The question for CdO (rock salt) is at which share of Cd replaced by Hg its lattice parameter a reaches 4.92 Å, within 0.01 Å. We are answering it with rMS-RPBEl calculations in VASP. We can carry out the calculations at 0, 25, 50, 75 and 100 %, and at no other settings.

We started at 0 % and got 4.78 Å. A value that is too low from the very end of the range narrows things down to one side. Our next run therefore used 50 %, and it returned 4.85 Å. The value moved toward the target but fell short, so the next run is further along, at 75 %, giving 4.88 Å. Right direction, not far enough yet. Going on to 100 %, we get 4.92 Å. That is within the tolerance, so the search ends here after four runs.